### Finding the biaxial strain in the (001) plane that gives TiCoSb (half-Heusler) a chosen lattice thermal conductivity at 300 K

The question here is which biaxial strain in the (001) plane sets the lattice thermal conductivity at 300 K of TiCoSb (half-Heusler) to 21.4 W/(m K), within 0.2 W/(m K), and we answer it with PBEsol calculations in VASP. Calculations are possible at -0.75, 0, +0.75 and +1.5 % and at no intermediate or further settings.

A first calculation at 0 % gives 24.5 W/(m K). To find the direction from a value that is too high, we add a run at +1.5 %, which yields 21.3 W/(m K). This lies within the tolerance of the target, so the search ends. An interpolation between the runs places exactly 21.4 W/(m K) at about +1.453 %.